Screening crystals of space group Amm2 for a target mean nearest-neighbour distance

For 12 crystals of space group Amm2 I look for a mean nearest-neighbour distance of 2.6001 Å, allowing 0.0400 Å. The mean nearest-neighbour distance is calculated in the unnamed code with r2SCAN, one candidate after another.

The table below gives the known mean atomic mass of all candidates.

| candidate | mean atomic mass (u) |
|---|---|
| ZrNbMo2Si8 | 50.1 |
| Cu2AgSn | 88.4 |
| Ti3WSi8 | 46.0 |
| TiTaNbN3 | 60.6 |
| ScPb2SbO6 | 67.7 |
| PbP2H5CI3 | 55.6 |
| Mg5ZnAl2 | 30.1 |
| MgCuO2 | 30.0 |
| Ni2Pd4Si3 | 69.7 |
| ScZrAg5Hg | 109.5 |
| Nb6PbO16 | 44.4 |
| Al3B3SbN5 | 25.4 |

Among crystals of space group Amm2, a higher mean atomic mass has mostly gone with a larger mean nearest-neighbour distance in earlier results. I let this guide which candidate to try. The first candidate is ScPb2SbO6, and its mean nearest-neighbour distance comes out as 2.0770 Å. The result stays under the target, so the next candidate should have a higher mean atomic mass. For ScZrAg5Hg, with 109.5 u, I get 2.9294 Å. From the last two results, a straight line points to a mean atomic mass of about 93.4 u. I take Cu2AgSn, whose mean atomic mass of 88.4 u is the closest remaining, and get 2.6928 Å. The value exceeds the target. Next comes Ni2Pd4Si3, with a lower mean atomic mass of 69.7 u, and it gives 2.3664 Å. After four runs, I have not found a suitable crystal. The results and the search rule place the mean atomic mass of the wanted crystal between 69.7 u and 88.4 u, and no candidate left untried lies in that interval. The nearest value I obtained was 2.6928 Å, for Cu2AgSn.